### Finding a match for a given gap between filled and empty levels in lead-doped crystals that contain sulfur

Which of these 10 lead-doped crystals that contain sulfur has a gap between filled and empty levels of 0.098 eV, within 0.020 eV? We calculate the gap between filled and empty levels one candidate at a time, using r2SCAN in the unnamed plane-wave code.

Earlier runs already give the distance to the site's neighbours for all candidates. See the table.

<table>
<tr><th>candidate</th><th>crystal structure</th><th>defect</th><th>mean distance to neighbours (Å)</th></tr>
<tr><td>Na2H6SeSO10</td><td>P1</td><td>Pb-doped, cell of 40 atoms</td><td>2.600</td></tr>
<tr><td>BaAu2SnS4</td><td>C222_1</td><td>Pb-doped, cell of 32 atoms</td><td>2.569</td></tr>
<tr><td>GaInS3</td><td>R3c</td><td>Pb-doped, cell of 40 atoms</td><td>2.775</td></tr>
<tr><td>InBi2SbTe4S2</td><td>–</td><td>Pb-doped, sheet, cell of 20 atoms</td><td>3.113</td></tr>
<tr><td>HgS</td><td>zinc blende</td><td>Pb-doped, cell of 32 atoms</td><td>2.810</td></tr>
<tr><td>SrSnS3</td><td>Pnma</td><td>Pb-doped, cell of 40 atoms</td><td>2.682</td></tr>
<tr><td>Ga2TeS2</td><td>I4_1md</td><td>Pb-doped, cell of 30 atoms</td><td>2.799</td></tr>
<tr><td>Zn2AlCuS4</td><td>I-42m</td><td>Pb-doped, cell of 40 atoms</td><td>2.661</td></tr>
<tr><td>Ga2Ag2TeS3</td><td>C2</td><td>Pb-doped, cell of 32 atoms</td><td>2.759</td></tr>
<tr><td>AgGaS2</td><td>I-42d</td><td>Pb-doped, cell of 64 atoms</td><td>2.656</td></tr>
</table>

Earlier results on lead-doped crystals that contain sulfur are used here. In that group, the gap between filled and empty levels is mostly smaller where the distance to the site's neighbours is larger. We start with Pb-doped BaAu2SnS4. Result: 0.622 eV. Too high, so we look for a larger distance to the site's neighbours. Pb-doped Ga2Ag2TeS3 has 2.759 Å. It gives 0.093 eV. Pb-doped Ga2Ag2TeS3 meets the target with 0.093 eV. The search took two runs.